We search for the pressure that brings the volume per atom of MgHgCl4 (P-4m2) to 22.2 Å³ ± 0.2 Å³. All runs use r2SCAN+D4 in VASP 6.6.1. Runs are possible only at 0, 1, 2 and 4 GPa.

The search begins at 0 GPa, which gives 26.8 Å³.

So far the value is too high. We know that pressure lowers the volume per atom. The search therefore moves to 1 GPa and obtains 23.9 Å³.

Drawing a straight line through the last two results gives about 1.6 GPa. At 2 GPa, the nearest setting, the result is 23.1 Å³.

From a straight line through the last two points, the target lies at about 3.1 GPa. The run at 4 GPa gives 22.1 Å³.

This is within the tolerance, so the search ends.

The table below lists all runs in the order they were made.

\begin{tabular}{lr}
\hline
pressure (GPa) & volume per atom (Å³) \\
\hline
0 & 26.8 \\
1 & 23.9 \\
2 & 23.1 \\
4 & 22.1 \\
\hline
\end{tabular}